We want the biaxial strain in the (001) plane at which CoNi3Si2Ge2 (Pm) has a density of 7.062 g/cm³, to within 0.006 g/cm³, and we find it with SevenNet-0 calculations in SevenNet. Only -1.2, 0, +1.2 and +2.4 % are available as settings for the runs.

To begin with, a run at +2.4 % gives 7.045 g/cm³. Physics gives a clear hint here, since stretching a crystal usually lowers its density. As the value so far is too low, the next step is 0 %, which yields 7.109 g/cm³. The linear estimate from the last two runs is about +1.8 %. The nearest setting to that is +1.2 %, and the run there gives 7.077 g/cm³. No setting hits the target. The target of 7.062 g/cm³ lies between the results for +1.2 % and +2.4 %, two neighbouring settings, yet neither comes within the tolerance. The closest is +1.2 %, at 7.077 g/cm³. A straight line between the two results would reach the target at about +1.8 %.